### Selection by effective hole mass within a set of crystals of three elements

This search covers 12 crystals of three elements. The target is an effective hole mass of 1.221 mₑ, within 0.050 mₑ. r2SCAN calculations in GPAW are run for one candidate at a time. Before these calculations, all structures had been relaxed with PBEsol.

The minimum direct gap of each candidate is known from earlier calculations. The values are listed below.

| candidate | minimum direct gap (eV) |
|---|---|
| Rb2MoO4 (spinel) | 4.95 |
| LuAlO3 (P6_3/mmc) | 4.58 |
| Ga3In2N5 (C2) | 1.11 |
| Cs4HgP2 (R-3m) | 1.46 |
| Al3GaSb4 (I-42m) | 1.38 |
| CsRbH2 (P4/mmm) | 3.36 |
| LaLuO3 (P3m1) | 4.87 |
| Ga2CdS4 (I-4) | 2.82 |
| MgCdTe2 (P3m1) | 1.91 |
| KGaSe2 (I-42d) | 2.34 |
| CdCO3 (R-3c) | 4.35 |
| Ga5InP6 (Pmm2) | 1.78 |

Within crystals of three elements, the minimum direct gaps and effective hole masses from earlier results mostly rise together. A larger minimum direct gap thus points to a larger effective hole mass. This guides which candidate is tried next.

Candidate one is MgCdTe2. Its calculated effective hole mass is 0.358 mₑ. The result falls short of the target. So we choose CsRbH2, whose minimum direct gap is larger at 3.36 eV. Its result is 0.487 mₑ. The target is higher than this result. A candidate with a larger minimum direct gap is therefore chosen. LuAlO3, at 4.58 eV, gives 1.207 mₑ. This crystal meets the requirement. The search ends after three runs.